For Ga2O3 (R-3c), the pressure giving a linear thermal expansion coefficient at 300 K of 6.34 ×10⁻⁶/K, within 0.10 ×10⁻⁶/K, was sought. The runs used PBEsol in VASP. Runs were available for 0, 3, 6 and 12 GPa, and only for these.

The run at 0 GPa came first and yielded 7.00 ×10⁻⁶/K. The value from the first run was too high. That run had used an extreme setting, so all remaining settings lay on one side of it, and 6 GPa came next, giving 5.89 ×10⁻⁶/K. From the last two runs, a linear estimate placed the target near 3.6 GPa. Since 3 GPa was the closest available setting, it was used, giving 6.40 ×10⁻⁶/K. With this the target of 6.34 ×10⁻⁶/K was met within the tolerance, and the search stopped.